Looking through crystals of space group P4/mmm that contain cobalt for a target value of density of states near the Fermi level

Question: which of 11 crystals of space group P4/mmm that contain cobalt has a density of states near the Fermi level of 0.39 states/eV per atom, within 0.03 states/eV per atom? The density of states near the Fermi level is calculated for one candidate at a time, with WC in FLEUR. Geometries come from an earlier relaxation with r2SCAN.

Listed below is the mean atomic mass of every candidate, known in advance.

| candidate | mean atomic mass (u) |
|---|---|
| TiNbCo6 | 61.80 |
| Al3Co | 34.97 |
| Fe3Co2Ni | 57.35 |
| Mn2FeCo | 56.16 |
| Al4GaCo5 | 47.23 |
| Mn4Al5Co | 41.36 |
| TiAl5Co | 34.53 |
| Mn2CoPt | 90.97 |
| Mn2AlCo4Ge | 55.65 |
| Mn2CoPd | 68.81 |
| Mn2CoNi | 56.88 |

Among crystals of space group P4/mmm that contain cobalt, a higher mean atomic mass mostly goes with a higher density of states near the Fermi level, according to earlier results. The choice follows this.

Starting with Mn2CoPd, the density of states near the Fermi level comes out at 0.55 states/eV per atom. Since the value is too high, a crystal with a lower mean atomic mass is chosen next. This is Fe3Co2Ni, with 57.35 u, and it gives 1.07 states/eV per atom. The rule of thumb fails for Fe3Co2Ni: its result lies further off. The mean atomic mass is only a rough guide. To bring the value down, TiAl5Co is chosen (mean atomic mass 34.53 u, lower). Result: 0.40 states/eV per atom. Match found. The search ends with this crystal.